Setting the lattice parameter c of InSe (R3m) by varying the share of In replaced by Al

The aim is the share of In replaced by Al at which InSe (R3m) has a lattice parameter c of 25.165 Å, to within 0.007 Å. Calculations use PET-MAD-S 1.6+D3(BJ) in UPET. Only the settings 0, 7.14, 12.5 and 25 % are available for calculation, and no values in between can be run.

The search begins at 25 %, with a result of 24.919 Å. The first run used the setting at one end of the range, and its result was too low. Only settings on one side remain, so the next run used 7.14 %, which gave 25.165 Å. Since the result is within the tolerance, the search ends.